### Reaching a set mean nearest-neighbour distance in ScN (zinc blende) by varying the share of Sc replaced by Ga

I looked for the share of Sc replaced by Ga at which the mean nearest-neighbour distance of ScN (zinc blende) hits 1.9675 Å (tolerance 0.0030 Å), using LDA in Quantum ESPRESSO 7.5. Runs are only available at 0, 25, 62.5, 75 and 100 %.

At 100 % the result is 1.9318 Å. 75 % comes next, because the first run sat at the limit of the settings and fell short, leaving only one side. It gives 1.9589 Å. A straight line through the last two runs reaches the target at about 67 %. The nearest available setting is 62.5 %, which gives 1.9658 Å. This is within the tolerance, and the search is done.